## Searching crystals of two elements for a wanted transverse speed of sound

Let's search 10 crystals of two elements for one whose transverse speed of sound comes to 2.07 km/s, within 0.03 km/s, calculating one candidate at a time with LDA in CP2K. Here is the mean atomic mass of each candidate, which is already known:

| candidate | mean atomic mass (u) |
|---|---|
| SiSn (R-3m) | 73.4 |
| CuO (rock salt) | 39.8 |
| La3Sn (Cu3Au type) | 133.9 |
| Cu3N (ReO3 type) | 51.2 |
| MnTe (rock salt) | 91.3 |
| CuO (wurtzite) | 39.8 |
| GeTe (rock salt) | 100.1 |
| SnTe (rock salt) | 123.2 |
| PbTe (rock salt) | 167.4 |
| Ca3Al (Fm-3m) | 36.8 |

We can lean on earlier results here. For crystals of two elements, a higher mean atomic mass mostly comes with a lower transverse speed of sound. Our first calculation is for Cu3N, which comes to 2.60 km/s. The value is too high. A crystal with a higher mean atomic mass is taken next, La3Sn (133.9 u), and gives 1.89 km/s. A straight line through the last two results puts the target at a mean atomic mass of about 112.9 u. Of the candidates left, SnTe is nearest, at 123.2 u, and gives 2.24 km/s. Between 123.2 u and 133.9 u: that's the mean atomic mass the wanted crystal should have, judging by the results and the rule we followed. Unfortunately, none of the untried candidates has a mean atomic mass in that interval, so there's nothing left to pick. Of the three runs we made, the one that got nearest was for SnTe, at 2.24 km/s.